Among 13 crystals that contain hafnium, one with an elastic constant C33 of 85.2 GPa, within 10.0 GPa, is to be found. Candidates are calculated one by one with PET-OMat-S in UPET 0.3.1. Earlier calculations give the formation energy of each candidate, listed in the table below.

| candidate | formation energy (eV/atom) |
|---|---|
| Zr3Hf2Pb (P-6m2) | −0.028 |
| HfAlCu2 (P4mm) | −0.204 |
| ZrHfAlN3 (P3m1) | −1.524 |
| Hf2AlCu (P4/mmm) | −0.234 |
| Hf3Co3SiGe2 (P-62m) | −0.687 |
| Hf2CoPd3Si4 (P-4m2) | −0.693 |
| HfAl (P4/mmm) | −0.352 |
| HfCdSbN (P3m1) | −0.012 |
| Hf2Ti2C3N (R-3m) | −1.167 |
| Hf2Ti4C5 (R-3m) | −0.704 |
| HfSn5N8 (I-4) | −0.016 |
| Hf3Ti2Ge3 (P6_3/mcm) | −0.736 |
| Hf2Nb2VN5 (I4/mmm) | −1.285 |

Since earlier results for crystals that contain hafnium show the elastic constant C33 mostly falling as the formation energy rises, we choose candidates with this in mind.

We start with Hf2Ti4C5. The calculation gives 280.4 GPa. The result is above the target. The next candidate should have a higher formation energy, so we take HfCdSbN (−0.012 eV/atom) and obtain 82.2 GPa. This is the crystal we were looking for, so the search ends after two runs.